Finding the biaxial strain in the (010) plane that gives MoB (Cmcm) a chosen maximum zone-centre phonon frequency without LO shift

In this search, the setting that changes is the biaxial strain in the (010) plane, and the goal is a maximum zone-centre phonon frequency without LO shift of 629.8 cm⁻¹ for MoB (Cmcm), within 3.0 cm⁻¹. All runs use PET-OMat-S in UPET. It helps to keep in mind that the calculations cover just -0.5, 0, +0.5 and +1 %, and nothing beyond these settings.

The first run, at 0 %, gives 649.2 cm⁻¹. Since the result lies above the target and one run says nothing about the trend, a second run follows at +1 %. The result is 608.5 cm⁻¹. A linear estimate from the last two runs puts the target near +0.48 %. The nearest setting we can use is +0.5 %, and it yields 627.9 cm⁻¹. The target of 629.8 cm⁻¹ has now been reached closely enough, and the search finishes after three runs.